**GaBAs2 (P-4m2): setting the density by adjusting the strain along [110] under uniaxial stress**

You wanted to know what strain along [110] under uniaxial stress brings the density of GaBAs2 (P-4m2) to 5.546 g/cm³, give or take 0.004 g/cm³. I ran LDA calculations in GPAW 26.7.0 to find out. Bear in mind that the only settings available for runs are -3.6, -2.4, -1.2 and 0 %.

Starting at 0 %, I obtained 5.465 g/cm³.

Because stretching a crystal usually lowers its density, a value that is too low tells you which side of the range to search. I therefore went to −1.2 % and got 5.493 g/cm³.

A linear estimate from the last two points puts the target at roughly −3.5 %, so the next run was at −3.6 %, the closest available setting, giving 5.546 g/cm³.

That falls within the tolerance, so no further runs were needed.